**Search over pressure for a target lattice parameter a of AlB3N4 (P-6m2)**

For AlB3N4 (P-6m2), the question was at which pressure its lattice parameter a would equal 2.691 Å, within 0.001 Å. It was answered with r2SCAN+D3(BJ) calculations run in VASP. Runs were possible only at 0, 2, 4 and 6 GPa.

The search began at 0 GPa, which gave 2.695 Å.

At this point the result was too high. It is known that pressure usually shortens the lattice parameters, so the search moved to 4 GPa. This gave 2.684 Å.

A linear estimate from the last two runs put the target at about 1.5 GPa, so the next run was at 2 GPa, the closest setting available. It gave 2.689 Å.

Between the adjacent settings 0 GPa and 2 GPa, the result passed through 2.691 Å without either value landing within the tolerance. The recorded best was 2 GPa, with 2.689 Å. On a straight line between the two results, the target would be reached at about 1.3 GPa.